Goal: a maximum zone-centre phonon frequency without LO shift of 616.88 cm⁻¹ for ZrSO (P4/nmm), within 2.00 cm⁻¹, by varying the strain along [110] under uniaxial stress. All runs use r2SCAN in the unnamed plane-wave code. Each run must use one of the following settings: -3, -2, -1 and 0 %.

Starting at -2 %, the result is 601.67 cm⁻¹. To find the direction from a result that is too low, a second run is made at 0 %, giving 570.66 cm⁻¹. Drawing a straight line through the last two runs puts the target at about -3.0 %. The run at -3 %, nearest to it, gives 618.26 cm⁻¹. That is close enough to 616.88 cm⁻¹, and no further runs are made.